The question is at which biaxial strain in the (0001) plane the band gap of Al3InN4 (P6_3mc) reaches 2.30 eV, within 0.03 eV. Calculations with PBEsol in Quantum ESPRESSO answer it. No settings other than 0, +1, +2 and +3 % were accessible to the calculations.

The search starts at 0 %, which gives 2.58 eV. The value from the first run, made at an extreme setting, exceeds the target. With the search thus confined to one side, +1 % follows and gives 2.51 eV. The direction was right but the step too small, so +2 % is tried next, giving 2.38 eV. By a linear estimate from the last two runs, the target lies at about +2.6 %. The nearest setting, +3 %, yields 2.25 eV. The search ends without a match. The settings +2 % and +3 % are neighbours whose results bracket the target of 2.30 eV, though both miss the tolerance. The closest result is that of +3 %, at 2.25 eV, and a linear estimate puts the target at about +2.6 %.